Which of these 10 crystals that contain scandium has a bulk modulus of 172 GPa, within 3 GPa? The bulk modulus is calculated with SevenNet-l3i5 in SevenNet, one candidate at a time. Here are the candidates together with their volume per atom, as found in earlier calculations.

```
candidate,structure,volume per atom (Å³)
LuScF6,P2/m,13.2
ScTaO4,I-4m2,13.5
ScAlGaInO6,Cm,12.2
Sc5Al2Sb7,C2/m,25.3
ScInSiGeO7,C2,12.6
Mg2Sc3AlO8,R-3m,11.6
ScInSi2O7,C2,12.1
YScTi2O7,C2,14.2
YSc2In2N5,P1,12.8
Sc4AlGa3In2N10,Cm,11.1
```

Among crystals that contain scandium, a larger volume per atom has mostly gone with a lower bulk modulus in earlier results. That is a useful guide for picking the next candidate.

The first candidate is Sc5Al2Sb7, and its bulk modulus comes out as 54 GPa. That is too low, so the next candidate has a smaller volume per atom: ScTaO4, with 13.5 Å³. It gives 173 GPa. So this is the crystal in question, and the search stops after two runs.